This section follows a search for the pressure that gives YNiBi (half-Heusler) a density of 9.23 g/cm³, within 0.04 g/cm³, the density being calculated with PET-MAD-S 1.6 in UPET 0.3.1. Runs are possible at no settings other than 0, 2, 4 and 8 GPa, so the question can be answered only to within the spacing of this set.

The search opens with a run at 0 GPa, which gives 8.81 g/cm³.

It is known that pressure raises the density. With the current value too low, this fixes the side on which the search must continue, and the run with 2 GPa returned 9.02 g/cm³.

Drawing a straight line through the last two points, one expects the target near 4.0 GPa. The run at 4 GPa, the nearest setting to this, yields 9.21 g/cm³.

This lies within the tolerance, and the search ends here.